Which biaxial strain in the (100) plane gives ZrSiO4 (I4_1/a) a strain normal to the plane of 0.7 %, to within 0.2 %? We find out by calculating with PBEsol in VASP 6.6.1. The settings we can actually compute are -2, -1, +1 and +2 %, and that is the full list.

Our first try is at -2 %, and it comes out at 1.7 %. Right now we are too high. Here the physics helps: a crystal that is stretched in a plane usually gets thinner across it. That points us to -1 %, which gives 0.8 %. We are within the tolerance now, so we can stop. In total it takes two runs.